### Si2GeC (P3m1): biaxial strain in the (0001) plane required for a target strain normal to the plane

Runs with PBEsol in VASP are used to locate the biaxial strain in the (0001) plane at which the strain normal to the plane of Si2GeC (P3m1) equals 0.8 %, within 0.1 %. Runs can be set up at -1, -0.5, +0.5 and +1 %. Intermediate settings are not possible.

First run at +1 %: -0.4 %.

With the value too low, +0.5 % is taken next, since a crystal that is stretched in a plane usually gets thinner across it. Obtained: -0.2 %.

Still short of the target. Next run further on, at -0.5 %: 0.3 %.

A straight line through the last two runs reaches the target at about -1.50 %. Nearest available setting -1 %: 0.8 %.

That meets the target: at -1 %, 0.8 %, after four runs.